Calculations with PBEsol, performed in GPAW 26.7.0, are used to determine the biaxial strain in the (100) plane at which HfTi3O8 (C222) attains a density of 5.105 g/cm³, within 0.010 g/cm³. The setting can take only the values -3, -1.5, 0, +1.5 and +3 %, and no others are available for calculation.

The first run, at 0 %, gives 5.173 g/cm³. At this stage the result was too high. It is known that stretching a crystal usually lowers its density. Accordingly, the search moved to +1.5 %, where the calculated value was 5.109 g/cm³. This result lies within the tolerance, and the search ended.